# Finding the share of S replaced by Te that gives GeS2 (I-42d) a chosen gap between filled and empty levels

At which share of S replaced by Te does the gap between filled and empty levels of GeS2 (I-42d) come to 3.0 eV, within 0.1 eV? This is answered with r2SCAN in the unnamed plane-wave code. The calculations cover only the settings 0, 3.12, 5 and 12.5 %.

A first run is made at 5 %. The result is 2.2 eV. This is too low. One run does not show which way to go. So a second run is made at 12.5 %. It gives 2.0 eV. The direction was wrong. The next run is therefore at 3.12 %. It gives 2.3 eV. This is closer, but still short of the target. The next run goes on to 0 %. It gives 3.0 eV. The result is close enough to the target. The search took four runs.